This section determines the biaxial strain in the (001) plane that gives MgZnO2 (P4/mmm) a volume per atom of 10.023 Å³, within 0.020 Å³, from PBE calculations in VASP 6.6.1. The available settings are limited to 0, +1, +2 and +3 %.

The first run, at 0 %, gives 9.913 Å³.

So far the result is too low. From physics, stretching a crystal usually gives it more volume. This points to +1 %, and the run gives 10.022 Å³. This satisfies the tolerance, and the search concludes.